### Search for a target minimum direct gap among crystals that contain cadmium

Among 9 crystals that contain cadmium, a crystal with a minimum direct gap within 0.10 eV of 1.19 eV is sought. Each candidate is calculated in turn with LDA, using ABINIT. Values of the mean nearest-neighbour distance for all candidates were available from earlier calculations and are collected below.

| candidate | structure | mean nearest-neighbour distance (Å) |
|---|---|---|
| ZrTiCd2S2O4 | I4mm | 2.1074 |
| ZnCdSe2 | R3m | 2.4590 |
| Ba2CdWO6 | Fm-3m | 2.1361 |
| CaCdSi2O6 | C2/c | 1.7275 |
| Sr3CdO4 | Pm-3m | 2.4799 |
| KCdAs | P4/nmm | 2.9425 |
| KCdP | P4/nmm | 2.8723 |
| CdF2 | fluorite | 2.2937 |
| Cd2HgS3 | P3m1 | 2.4975 |

Earlier results for crystals that contain cadmium show that those with a larger mean nearest-neighbour distance mostly have a smaller minimum direct gap. This trend guides the choice of candidates.

1. For the first candidate, Cd2HgS3, the minimum direct gap comes out as 0.26 eV.
2. The result falls short of the target. The next candidate therefore has a smaller mean nearest-neighbour distance: CdF2 (2.2937 Å), which gives 3.40 eV.
3. Joining the last two results by a straight line gives about 2.4371 Å as the mean nearest-neighbour distance for the target. ZnCdSe2, with 2.4590 Å, is nearest among those left and gives 0.58 eV.

For the target of 1.19 eV, the computed values and the search rule place the required mean nearest-neighbour distance between 2.2937 Å and 2.4590 Å. No remaining candidate has mean nearest-neighbour distance in this range, so the search was stopped after three runs. The nearest value obtained was 0.58 eV, for ZnCdSe2.